## A screen of crystals of space group I4mm for a chosen formation energy

The task is to find, among 11 crystals of space group I4mm, a crystal whose formation energy is -0.919 eV/atom, within 0.040 eV/atom. Each candidate is calculated in turn with r2SCAN as implemented in the unnamed code.

Earlier calculations provide the mean nearest-neighbour distance for every candidate. These values are collected below.

| candidate | mean nearest-neighbour distance (Å) |
|---|---|
| TiTaNbN3 | 2.13 |
| SrMg2ZnIn | 2.90 |
| La4SnPb3O4 | 2.65 |
| SrAuGe3 | 2.74 |
| ZrTiCu | 2.72 |
| CsRbTi4P2C2 | 2.38 |
| HfTiSnN3 | 2.21 |
| SrIrGe3 | 2.61 |
| SrZn3Ga | 2.72 |
| BaGa3Cu | 2.72 |
| LaAl3Au | 2.68 |

Among crystals of space group I4mm, a larger mean nearest-neighbour distance has mostly gone together with a higher formation energy in earlier results, and the choice of candidates is guided by this.

We start with ZrTiCu, which gives -0.116 eV/atom.

Since the result is too high, the next candidate should have a smaller mean nearest-neighbour distance. We choose CsRbTi4P2C2, with 2.38 Å, and obtain -0.584 eV/atom.

The last two results define a straight line that reaches the target at a mean nearest-neighbour distance of about 2.14 Å. The nearest candidate still available is TiTaNbN3, with 2.13 Å, and its result is -1.364 eV/atom.

From the last two results, a linear estimate suggests a mean nearest-neighbour distance of about 2.27 Å. We therefore calculate HfTiSnN3, whose mean nearest-neighbour distance of 2.21 Å is the closest left, and obtain -0.898 eV/atom.

The search thus ends with this crystal, which meets the target within the tolerance.